Here we search among 14 films with (0001) faces for a crystal with a surface energy of 2.69 J/m², give or take 0.09 J/m². Each candidate is calculated separately with PBE in VASP.

The mean nearest-neighbour distance of each candidate is already known from earlier calculations, and the table below lists it.

```
candidate	crystal structure	film	mean nearest-neighbour distance (Å)
Co(0001)	hcp	10.1 Å	2.44
Sc3Cd(0001)	P6_3/mmc	13.0 Å	3.14
La(0001)	hcp	9.1 Å	3.70
Rb3Bi(0001)	P6_3/mmc	11.6 Å	3.84
NbW4(0001)	R-3m	13.9 Å	2.67
HfC(0001)	P6_3/mmc	11.6 Å	2.22
Te(0001)	P3_121	17.9 Å	2.86
Al3In(0001)	P6_3/mmc	5.1 Å	2.91
Hf(0001)	hcp	17.7 Å	3.05
Ti(0001)	hcp	16.2 Å	2.80
Rh(0001)	hcp	8.8 Å	2.67
Re(0001)	P6_3/mmc	15.7 Å	2.69
AlCo2Si2(0001)	P-3m1	9.3 Å	2.32
Sn3N4(0001)	P6_3/m	6.9 Å	2.02
```

We can let earlier results guide the search. Among films with (0001) faces, those with a larger mean nearest-neighbour distance have mostly shown a lower surface energy.

We begin with La(0001), whose surface energy comes out as 0.75 J/m². To bring the value up toward the target, we pick a crystal with a smaller mean nearest-neighbour distance, namely NbW4(0001) with 2.67 Å. It yields 3.39 J/m². From a linear estimate based on the last two results, the target lies at a mean nearest-neighbour distance of about 2.94 Å. Among those left, Al3In(0001) is nearest (2.91 Å) and gives 0.45 J/m². Estimate by straight line: mean nearest-neighbour distance ≈ 2.73 Å. Next Re(0001) (2.69 Å): 2.67 J/m². That is close enough to 2.69 J/m², which makes this crystal the one we wanted. We needed four runs to find it.